The task is to find which of 10 aluminium-doped crystals that contain nitrogen has a substitution energy of 2.2 eV, within 0.2 eV. The substitution energy is calculated for one candidate at a time with PBEsol in VASP 6.6.1.

Earlier calculations give the change in volume per atom of each candidate, listed in the table below.

```
candidate   crystal structure                      defect  change in volume (%)
Ga2In3N5                   Cm  Al-doped, cell of 30 atoms                  -2.6
Sc3InN4                  Pmmm  Al-doped, cell of 32 atoms                  -2.2
Sc2Ga3InN6                 Pm  Al-doped, cell of 24 atoms                  -0.9
Ga2InN3                Cmc2_1  Al-doped, cell of 24 atoms                  -3.1
Mg2SiGeN4                P2_1  Al-doped, cell of 32 atoms                   1.5
YSc2N3                  P-3m1  Al-doped, cell of 24 atoms                  -1.7
Sc2GaN3                 P-3m1  Al-doped, cell of 24 atoms                  -0.8
Ga2CuSiN4               P-6m2  Al-doped, cell of 32 atoms                   1.3
SiGe5N8                   I-4  Al-doped, cell of 28 atoms                   0.3
Mg2SiSnN4                  C2  Al-doped, cell of 32 atoms                   1.4
```

The search is guided by a trend seen in earlier results for aluminium-doped crystals that contain nitrogen. Those with a larger change in volume per atom mostly also have a higher substitution energy.

The first candidate is Al-doped Sc3InN4, and its substitution energy comes out as -2.6 eV. Since the value is too low, we pick Al-doped Mg2SiGeN4, whose change in volume per atom is larger at 1.5 %. The calculation gives 2.3 eV. Since this matches 2.2 eV within the tolerance, the search ends with this crystal.